# Finding the share of Ga replaced by Al at which MgGa4CdO8 (F-43m) has a desired mean nearest-neighbour distance

This study addressed the share of Ga replaced by Al required for a mean nearest-neighbour distance of 1.955 Å in MgGa4CdO8 (F-43m), within 0.003 Å. The mean nearest-neighbour distance was calculated with MACE-MPA-0+D3(BJ) using MACE 0.3.16. Only the settings 0, 25, 50, 75 and 100 % were available for the calculations.

The first run, at 0 %, gave 2.013 Å. An extreme setting was used first, and its result was too high. This left settings on one side only. Of these, 50 % was calculated next, with a result of 1.957 Å. With this value within the tolerance, the search ended.